Selection of crystals of space group P6_3mc by longitudinal speed of sound

This entry searches 10 crystals of space group P6_3mc for a longitudinal speed of sound of 3.966 km/s, within 0.100 km/s. Each candidate is calculated in turn with PET-OMAD-S in UPET.

The table lists the volume per atom of each candidate, taken from earlier calculations.

```
candidate,volume per atom (Å³)
TaSiC2,12.220
MgHgS2,23.864
CsSnP,32.414
NbInC2,15.087
BeHgS2,19.097
VGaC2,11.858
NbGaC2,13.341
TaGaC2,13.369
ZnHgS2,22.087
KSnSb,35.571
```

Earlier results for crystals of space group P6_3mc show that a larger volume per atom mostly goes with a lower longitudinal speed of sound. This guides the choice of candidates.

The search starts with TaGaC2. The result is 5.353 km/s.

Above the target. The search turns to ZnHgS2, whose volume per atom is 22.087 Å³, a larger value. Its result is 3.931 km/s.

That is close enough to 3.966 km/s. This crystal is the one looked for.